## Minimum optical phonon frequency of AlGa2B2N5 (Imm2) as a function of biaxial strain in the (001) plane

Calculations with rVV10 in the unnamed code are used to find the biaxial strain in the (001) plane at which AlGa2B2N5 (Imm2) attains a minimum optical phonon frequency of 145 cm⁻¹, to within 1 cm⁻¹. Calculations are available only at the settings -3.6, -2.4, -1.2 and 0 %.

At 0 %, the initial run gives 152 cm⁻¹. The value from the first run, made at the end of the available range, is too high. The search accordingly moves to the settings that remain on one side, beginning with -1.2 %, which gives 149 cm⁻¹. A linear estimate from the last two results places the target near -2.8 %. The closest setting available, -2.4 %, yields 144 cm⁻¹. The result therefore matches the target of 145 cm⁻¹ within the tolerance, and no further runs are needed.